Which of 11 films that contain nitrogen comes to an electron affinity of 3.93 eV, within 0.10 eV? Calculations with WC in GPAW, made one candidate at a time, answer this. Before these calculations, I relaxed the crystal structures with r2SCAN.

The band gap of each candidate is known from earlier calculations and is listed in the following table.

```
candidate       crystal structure    film  band gap (eV)
LiSi2N3(110)               Cmc2_1   4.6 Å           3.30
Ga3AsN2(110)               Cmc2_1  10.3 Å           1.19
Al3AsPN(11-20)               P3m1   3.7 Å           1.68
Al3InN4(010)                   Cm   8.0 Å           1.58
Ga2PN(11-20)                 P3m1   5.3 Å           1.01
Ga2AsN(11-20)                 R3m   5.4 Å           0.34
Li4HN(001)                 I4_1/a  12.3 Å           1.07
AlBN2(11-20)                 P3m1   7.1 Å           2.56
Hf2N2O(101)                I4/mmm  11.2 Å           2.17
GaAlN2(100)                Pca2_1  13.6 Å           2.25
GaInAsN(11-20)               P3m1   7.5 Å           0.59
```

Earlier results for films that contain nitrogen show that those with a larger band gap mostly have a smaller electron affinity, and I used this to guide the choice.

I began with Ga2PN(11-20), which gave 4.42 eV. With the result too high, a larger band gap was called for, and Al3InN4(010) (1.58 eV) came next, giving 3.84 eV. This crystal is the one that was sought, and the search ended after two runs.